# The biaxial strain in the (100) plane required for a chosen density in HfGeSn2O8 (Pmmm)

The task is to find the biaxial strain in the (100) plane that puts the density of HfGeSn2O8 (Pmmm) at 7.26 g/cm³, with a tolerance of 0.02 g/cm³. We calculate with PBEsol, using VASP. The available settings are -1.6, -0.8, 0, +0.8 and +1.6 %. There are no runs at any other setting.

At 0 %, the result is 7.34 g/cm³. Current value: too high. The physics says that stretching a crystal usually lowers its density, so the next setting is +0.8 %, and it yields 7.26 g/cm³. That is close enough to 7.26 g/cm³, within the tolerance, so the search ends after two runs.